**Strain along [110] under uniaxial stress as a means of setting the density of Ti2Ga2GeSn (P4mm)**

The question addressed here is what strain along [110] under uniaxial stress gives Ti2Ga2GeSn (P4mm) a density of 6.720 g/cm³, allowing a deviation of 0.004 g/cm³. It is answered by calculations with PBEsol in GPAW. The available settings are limited to -1, -0.5, 0, +0.5 and +1 %.

The search begins at 0 %, where the result is 6.697 g/cm³.

The result up to this point is too low. Given that stretching a crystal usually lowers its density, the setting -0.5 % is taken next, and it gives 6.719 g/cm³. This result is close enough to the target, within the stated tolerance, and the search ends at this point.